### Adjusting biaxial strain in the (0001) plane to reach a set in-plane stress for InAg2Sn (P3m1)

At which biaxial strain in the (0001) plane does the in-plane stress of InAg2Sn (P3m1) come to -0.7 GPa, within 0.1 GPa? This is determined by calculations with PET-MAD-S 1.6 in UPET 0.3.1. The search is confined to -1.6, -0.8, +0.8 and +1.6 %, since runs are possible at these settings only.

Starting at +1.6 %, the result is 1.2 GPa. Status: the value is too high. It is known that more stretching needs more tensile stress. Setting -0.8 % lies on the side this indicates, and its result is -0.6 GPa. That meets the target of -0.7 GPa within the set tolerance, so no further runs are needed.